The aim is to identify the biaxial strain in the (001) plane for which AlInCu2O4 (C2/m) exhibits a minimum direct gap of 1.202 eV within 0.007 eV. The calculations employ PBEsol as implemented in VASP 6.6.1. Calculations could be carried out only at -1, -0.5, 0, +0.5 and +1 %.

A first calculation is made at 0 %, giving 1.164 eV.

The value lies below the target. To establish the direction of change, a second run at -0.5 % is made, giving 1.200 eV. The result agrees with the target of 1.202 eV within the tolerance, which concludes the search.